For Ti2SiGe (Pmmm), the aim is to locate the pressure at which the volume per atom equals 14.58 Å³ within 0.07 Å³. The runs below were done with PET-MAD-S 1.6 in UPET. For this question the available runs cover 0, 5, 10 and 15 GPa only.

The first run, at 0 GPa, gives 15.16 Å³. Given that pressure lowers the volume per atom, a result that is too high calls for a move toward 10 GPa. The run there gives 14.12 Å³. A linear estimate from the last two results puts the target near 5.6 GPa, so the next run is at 5 GPa, the closest setting available, and gives 14.60 Å³. The result lies within the allowed deviation from the target, so the search ends after three runs.

The runs described above are listed in the table below in the order in which they were made.

```
pressure (GPa)  volume per atom (Å³)
0                              15.16
10                             14.12
5                              14.60
```